The mean nearest-neighbour distance of ReWS4 (single layer) is to be brought to 2.4006 Å, within 0.0004 Å, by a suitable choice of biaxial strain in its plane. The calculations use SevenNet-0 in SevenNet 0.13.0. Runs are possible at 0, +0.5, +1 and +2 %, and not at any setting in between.

A first run is made at 0 %. It gives 2.3967 Å.

It is known that stretching a crystal usually moves its atoms apart. As the value obtained so far is too low, the search moves to +0.5 %, and the result there is 2.3987 Å.

A linear estimate from the last two results places the target near +0.98 %, so the next run is at +1 %, the closest setting. It gives 2.4008 Å.

The target, 2.4006 Å, is reached within the tolerance, so the search ends.